## Screening crystals of space group P3m1 by minimum direct gap

Among 11 crystals of space group P3m1, we looked for one with a minimum direct gap of 3.233 eV, allowing 0.070 eV, and evaluated the candidates one by one with GLLB-SC in GPAW. Before the calculations, the structures were relaxed with a different method, PBEsol.

We already had the mean atomic mass of each candidate, listed here.

```
candidate,mean atomic mass (u)
B3BiSbAs,73
MgZnHg2S4,77
Hf2Si3C5,50
Mg3Zn5O8,33
ZnCd7Te8,117
MgCdHgSe3,96
ZnCd7S8,69
BaTlSiH,93
Zn3Cd2HgSe6,91
ZnCd7Se8,93
ZnCdHgS3,79
```

In earlier results for crystals of space group P3m1, the minimum direct gap was mostly smaller where the mean atomic mass was higher. The search uses this as a guide. Starting with MgZnHg2S4, we obtain 1.094 eV. Too low, so a lower mean atomic mass was needed next. Hf2Si3C5, with a mean atomic mass of 50 u, yields 2.351 eV. This is too low, so we turned to a crystal with a lower mean atomic mass: Mg3Zn5O8, whose mean atomic mass is 33 u, gives 3.222 eV. This lies within the tolerance around the target of 3.233 eV, so this crystal is the one sought, found after three runs.